Which of 10 crystals of space group I-4m2 has a maximum zone-centre phonon frequency without LO shift of 343.87 cm⁻¹, within 20.00 cm⁻¹? To find out, I calculated the maximum zone-centre phonon frequency without LO shift with PBEsol in VASP for one candidate after another. The table below lists the mean nearest-neighbour distance of each candidate, taken from earlier calculations.

```
candidate,mean nearest-neighbour distance (Å)
ZrSi2GeO8,1.70
In2CuAsTe2,2.60
Mg3Hg2S5,2.48
ZrHf2TiN4,2.21
Zn2CdS3,2.36
ScNbO4,1.99
YSc2InN4,2.24
Ga3In2Sb5,2.71
Cd3Se2S,2.59
AlIn2Sb2As,2.67
```

Earlier results show that, among crystals of space group I-4m2, a larger mean nearest-neighbour distance mostly goes with a lower maximum zone-centre phonon frequency without LO shift. This guided which candidate I tried next.

The first candidate was Ga3In2Sb5. Its maximum zone-centre phonon frequency without LO shift came out as 213.76 cm⁻¹.

Too low. I picked Cd3Se2S next, with a smaller mean nearest-neighbour distance of 2.59 Å, and obtained 257.79 cm⁻¹.

Following a straight line through the last two results leads to a mean nearest-neighbour distance of about 2.36 Å. I ran Zn2CdS3, the nearest remaining candidate at 2.36 Å, and obtained 317.16 cm⁻¹.

A straight line through the last two results puts the target at a mean nearest-neighbour distance of about 2.26 Å. Of the candidates left, YSc2InN4 comes nearest with 2.24 Å, and it gave 510.52 cm⁻¹.

The search ended with no crystal found. From the rule I followed and the values collected so far, I expected the mean nearest-neighbour distance of the wanted crystal to fall between 2.24 Å and 2.36 Å. No candidate left untried has a mean nearest-neighbour distance in that interval. Of the crystals I did compute, Zn2CdS3 came closest, with 317.16 cm⁻¹.